### Looking among films with (010) faces that contain nickel for a given surface energy

The question is which of 11 films with (010) faces that contain nickel has a surface energy of 1.562 J/m², within 0.040 J/m². We calculate the surface energy one candidate at a time, with PET-MAD-S 1.6 in UPET. From earlier calculations we already know the mean nearest-neighbour distance of every candidate. They are collected here.

\begin{tabular}{lrrr}
\hline
candidate & crystal structure & film & mean nearest-neighbour distance (Å) \\
\hline
YHfCoNi(010) & Pmc2\_1 & 10.3 Å & 2.5219 \\
YNi(010) & Pnma & 6.1 Å & 2.5976 \\
NiGe(010) & Pnma & 7.0 Å & 2.3109 \\
Rb2NiTe2(010) & Immm & 16.3 Å & 2.9436 \\
FeNiB2(010) & P2\_1/m & 9.1 Å & 1.9064 \\
NiPtSi2(010) & Pmc2\_1 & 11.6 Å & 2.3143 \\
CoNiGe2(010) & Pmc2\_1 & 11.9 Å & 2.3040 \\
GaNiPdAs(010) & Pmn2\_1 & 16.9 Å & 2.3973 \\
NiPdSi2(010) & Pmc2\_1 & 17.5 Å & 2.3274 \\
NiPtGe(010) & Pmmn & 11.0 Å & 2.3629 \\
NiPtGe2(010) & P2\_1/m & 7.2 Å & 2.3639 \\
\hline
\end{tabular}

For films with (010) faces that contain nickel, earlier results suggest that where the mean nearest-neighbour distance is larger, the surface energy is mostly lower. That points us toward the next candidate.

Our first choice is FeNiB2(010). The result is 3.044 J/m².

The result exceeds the target. Next comes YHfCoNi(010), with a larger mean nearest-neighbour distance of 2.5219 Å, and it gives 1.580 J/m².

This crystal satisfies the requirement, and we can stop after two runs.